In this section, 12 crystals of two elements were searched for one with a volume per atom of 11.396 Å³ to within 0.200 Å³. The runs were made one after another with EAM in LAMMPS.

Already known for all candidates was the mean atomic mass, as shown in the following table.

```
candidate           mean atomic mass (u)
Ni2Pt (P-3m1)                      104.2
PtW3 (Pm-3n)                       186.7
CoCu (WC type)                      61.2
Fe3Pd (Cu3Au type)                  68.5
Al2Pb (CdI2 type)                   87.1
Fe7Ni (Pmmm)                        56.2
Co2Pd (P-6m2)                       74.8
AgPd (P4/mmm)                      107.1
TaMo2 (Cmcm)                       124.3
Fe2Pd3 (R-3m)                       86.2
AgPt3 (I4/mmm)                     173.3
Al7Pt (Cmmm)                        48.0
```

For crystals of two elements, earlier work had found that the volume per atom tended to be larger when the mean atomic mass was higher. This served as a guide in choosing candidates.

Starting with Fe2Pd3, the calculation gave 13.702 Å³. Since the result was too high, the search moved to Fe7Ni, a crystal with a lower mean atomic mass of 56.2 u. Its value was 11.454 Å³. It was thus the crystal that had been looked for, with a result matching the target of 11.396 Å³.